In this example we want to find the biaxial strain in the (001) plane at which the volume per atom of AlGa5P2N4 (Cm) comes to 14.627 Å³, within 0.040 Å³. We answer this with calculations using PBE in VASP 6.6.1. Only -2, -1, 0, +1 and +2 % are available as settings for the runs, and any answer must be chosen from among them.

To get started, we calculate at 0 % and obtain 14.259 Å³. Since the result so far is too low and since stretching a crystal usually gives it more volume, the sensible next step is +2 %. Running it gives 14.625 Å³. The result lies within the tolerance, which means the search is finished. Reaching 14.627 Å³ took two runs.